The task was to find the strain along [100] under uniaxial stress at which the mean nearest-neighbour distance of HfTi7Si8 (Pm) reached 2.4804 Å, within 0.0010 Å. This was determined with PBE calculations in the unnamed code. No runs could be made outside the settings -2.4, -1.6, -0.8 and 0 %.

The search started at 0 %, which gave 2.5005 Å. It was known that stretching a crystal usually moves its atoms apart. As the current value was too high, the search moved to −0.8 %, which gave 2.4942 Å. The last two runs, joined by a straight line, indicated about −2.55 %. At −2.4 %, the closest available, the result was 2.4804 Å. The result met the target of 2.4804 Å within the tolerance, so no further runs were made.